There are 10 crystals that contain sulfur to choose from. The aim is a band gap of 9.4 eV, within 0.1 eV. Candidates are calculated one after the other with mBJ in VASP. All structures had already been relaxed with LDA. This is a different method from the one used for the values. Before the search, the mean atomic mass is known for all candidates. Here are the values.

```
candidate              mean atomic mass (u)
MgZn2S3 (Imm2)                         41.9
ZrS2 (P4_2/nmc)                        51.8
Na2SO4 (Fddd)                          20.3
SiGe3Se4S4 (P1)                        57.5
LiAgS (Cmcm)                           49.0
MgCdS2 (P3m1)                          50.2
Zn4CdS5 (I-4m2)                        53.4
GeSeS (Pc)                             61.2
ZrHf2TiS8 (P-42m)                      62.7
Sn2Pb2Te2SeS (P4/mmm)                 127.3
```

Among crystals that contain sulfur, a higher mean atomic mass mostly goes with a smaller band gap. Earlier results show this. We use it to choose the next candidate. The first candidate is SiGe3Se4S4. Its band gap comes out at 2.1 eV. This is below the target. A lower mean atomic mass should help. MgZn2S3 has a mean atomic mass of 41.9 u, and its result is 4.3 eV. This result is too low. A crystal with a lower mean atomic mass is tried next. That is Na2SO4, with a mean atomic mass of 20.3 u. It gives 9.4 eV. This value is close enough to 9.4 eV. The search is complete after three runs.